Biaxial strain in the (001) plane as a handle on the density of ZnCdTeSe (Pmm2)

Which biaxial strain in the (001) plane gives ZnCdTeSe (Pmm2) a density of 6.059 g/cm³, within 0.008 g/cm³? Calculations with LDA in GPAW will tell us. Before guessing, remember that the setting can only be -2, -1, 0, +1 and +2 %, because those are the runs we are able to do.

The first run, at +1 %, gives 5.925 g/cm³. So far the result is too low. We know that stretching a crystal usually lowers its density. That points us to 0 %, which comes out at 5.965 g/cm³.

A straight line through the last two runs hits the target at about -2.4 %. The nearest available setting is -2 %, and there we get 6.058 g/cm³. Here the result is inside the tolerance, and the search is done after three runs.

Putting it all together, this table has each run in sequence, first to last.

| strain (%) | density (g/cm³) |
|---|---|
| 1 | 5.925 |
| 0 | 5.965 |
| -2 | 6.058 |